The question here is the pressure at which the mean nearest-neighbour distance of Pb5Te4S (I4/mmm) comes to 3.0517 Å, within 0.0040 Å. It is answered by calculations with PBEsol in VASP. Calculations can be done at 0, 1.5, 3 and 4.5 GPa and at no other setting.

A first calculation at 0 GPa yields 3.1006 Å. It is known that pressure usually brings the atoms closer together. With the current value too high, the search continues at 1.5 GPa, which yields 3.0735 Å.

A straight line through the last two runs reaches the target at about 2.7 GPa. The nearest setting available is 3 GPa, which gives 3.0492 Å. The result lies close enough to 3.0517 Å, so the search stops after three runs.